The target is a lattice parameter a of 5.6109 Å (within 0.0060 Å) for SrSnO3 (Imma). Calculations with r2SCAN in VASP 6.6.1 locate the required pressure. Runs are available at 0, 2.5, 5, 7.5 and 10 GPa and at no intermediate values.

The first run, at 0 GPa, gives 5.7268 Å. Physical reasoning sets the next step: pressure usually shortens the lattice parameters. As the value is too high, the search continues at 5 GPa and obtains 5.6671 Å. Linear estimation from the last two points suggests about 9.7 GPa, so 10 GPa is run next, yielding 5.6138 Å. This value is within the tolerance, and the search stops here after three runs.